Finding the pressure that gives AlCuF4 (P-43m) the wanted density

Goal: find the pressure that brings the density of AlCuF4 (P-43m) to 3.472 g/cm³ within 0.020 g/cm³, using SevenNet-l3i5 calculations in SevenNet. Runs are available only at 0, 2, 4 and 6 GPa.

At 0 GPa the result is 3.222 g/cm³.

Status: the value is too low. From physics, pressure raises the density. I therefore ran 4 GPa next, which returned 3.431 g/cm³.

That step went the right way but not far enough, so I moved on to 6 GPa. It gives 3.523 g/cm³.

The search ends without a match. Between the neighbouring settings 4 GPa and 6 GPa the result crosses 3.472 g/cm³, but neither run is within tolerance. I record 4 GPa as the closest, with 3.431 g/cm³, and estimate by straight-line interpolation that 3.472 g/cm³ would be reached at about 4.9 GPa.

Below is a summary of each run mentioned so far, kept in the order they were made.

```
pressure (GPa)	density (g/cm³)
0	3.222
4	3.431
6	3.523
```